# Finding the pressure that gives MgF2 (rutile) a target band gap

The goal is a band gap of 7.20 eV, within 0.02 eV, for MgF2 (rutile), and the setting we vary is the pressure. All runs use PBEsol in Quantum ESPRESSO. Only the settings 0, 2, 4 and 6 GPa are available for runs, so the search is limited to these.

The first run, at 0 GPa, gives 6.88 eV.

The first run used the setting at the very end of the range, and its result came out too low. That leaves only the settings on one side of it, so the next run used 2 GPa, which gave 7.01 eV.

Fitting a straight line through the two most recent results gives about 4.9 GPa, and the nearest setting, 4 GPa, yields 7.13 eV.

A linear estimate based on the last two runs suggests about 5.2 GPa, so the next run is at 6 GPa, which comes out at 7.24 eV.

The target of 7.20 eV lies between the results for 4 GPa and 6 GPa, two neighbouring settings, and neither is close enough to count. The search therefore ends with 6 GPa as the closest setting, at 7.24 eV. Linear interpolation between the two results suggests the target would be reached at about 5.3 GPa.